A screen of crystals that contain zinc by volume per atom

The runs below search 13 crystals that contain zinc for one whose volume per atom is 13.1 Å³, allowing 0.5 Å³ either way. Each run covers one candidate and uses MACE-MPA-0 in MACE. Each candidate's mean atomic mass was available from the start and is listed below.

| candidate | structure | mean atomic mass (u) |
|---|---|---|
| Zn5SeS4 | R3m | 53 |
| ZnO | P4_2/mnm | 41 |
| Li2ZnGeO4 | C2/m | 27 |
| ZnCuPb2O6 | R3 | 64 |
| Zn2Ga3InO8 | R-3m | 42 |
| ZnCl2 | rutile | 45 |
| Ba2Ca2ZnPd3O8 | P4/mmm | 54 |
| ZnAg | P4/mmm | 87 |
| MnZnTe2 | Cm | 94 |
| Zn2GePbO6 | R3 | 51 |
| Zn6TeSeS4 | R3 | 61 |
| Mg3ZnO4 | Pmmm | 25 |
| Zn7Se5S2 | R3m | 65 |

Among crystals that contain zinc, earlier results suggest that a higher mean atomic mass mostly goes with a larger volume per atom. The search uses this to choose the next candidate.

The search starts with Mg3ZnO4, whose volume per atom turns out to be 9.8 Å³. The last result is too low, so a crystal with a higher mean atomic mass is next: ZnO, whose mean atomic mass is 41 u. It gives 13.0 Å³. It matches the target of 13.1 Å³, so the search ends here.